Among 16 crystals that contain carbon, we look for a volume per atom of 7.374 Å³, allowing a tolerance of 0.600 Å³. The volume per atom is computed with PBE in the unnamed code, one candidate at a time.

Each candidate's mean atomic mass is available beforehand and is shown below.

| candidate | mean atomic mass (u) |
|---|---|
| SbC2 (P4/mbm) | 48.59 |
| ZrC (CsCl type) | 51.62 |
| GaC (wurtzite) | 40.87 |
| CO (CsCl type) | 14.00 |
| Hf4C (P-3m1) | 145.19 |
| Ti4C3 (P6/mmm) | 32.50 |
| Si2C3 (P-3m1) | 18.44 |
| Si3C2 (I4/mmm) | 21.66 |
| BC (Ima2) | 11.41 |
| CaLu2Pd3C3 (P6/mmm) | 82.81 |
| Ti4AlC3 (P6_3/mmc) | 31.81 |
| ScPdC4 (F-43m) | 33.24 |
| Mg3Co2C (P4/mmm) | 33.80 |
| ZnSb2C (P-4m2) | 80.23 |
| TiC2 (Cmcm) | 23.96 |
| Ge9Sn5C6 (P1) | 65.96 |

Earlier results for crystals that contain carbon show that those with a higher mean atomic mass mostly have a larger volume per atom. This tendency guides the choice among the candidates.

1. The search begins with Si2C3. Its volume per atom is 12.772 Å³.
2. The value exceeds the target, so we turn to a lower mean atomic mass and calculate BC (11.41 u), which yields 7.484 Å³.

The result for BC, 7.484 Å³, is within the tolerance, which completes the search after two runs.